# Screening crystals of three elements for a target volume per atom

Among 11 crystals of three elements, the search looks for one with a volume per atom of 16.7 Å³, within 0.7 Å³. Each candidate is calculated separately with PET-OMAD-S in UPET. Already known for every candidate is the mean atomic mass, listed here:

```
candidate  structure  mean atomic mass (u)
Al4GaP5         Imm2                  33.3
Ti2TaBi       P4/mmm                 121.4
KSnP        P6_3/mmc                  62.9
AlB2N3            Cm                  15.1
Si5GeC4          R3m                  26.1
NaGaO2        Pna2_1                  31.2
ZnCd3Te4       P-43m                 114.1
Ga2InAs3      Cmc2_1                  79.8
VPb3N3          Cmcm                 102.1
MgHfBi2         R-3m                 155.2
B2AsP             Cm                  31.9
```

Earlier results for crystals of three elements show that those with a higher mean atomic mass mostly have a larger volume per atom. The search uses this to choose the next candidate.

The search starts with Ga2InAs3, which gives 24.4 Å³. Since the value is above the target, a crystal with a lower mean atomic mass is chosen next. This is Al4GaP5, at 33.3 u, and it gives 20.4 Å³. With the value too high, AlB2N3 follows, with a lower mean atomic mass of 15.1 u. It yields 8.6 Å³. Drawing a straight line through the last two results places the target near a mean atomic mass of 27.6 u. Next is Si5GeC4 (26.1 u), which gives 12.4 Å³. Linear estimate from the last two results: a mean atomic mass of about 38.5 u. Nearest candidate left: B2AsP, with 31.9 u, giving 12.6 Å³. Result of the search: no match. Over five runs, the computed values together with the search rule have placed the expected mean atomic mass between 31.9 u and 33.3 u, and no untried candidate is in that range. The closest value obtained is 20.4 Å³ for Al4GaP5.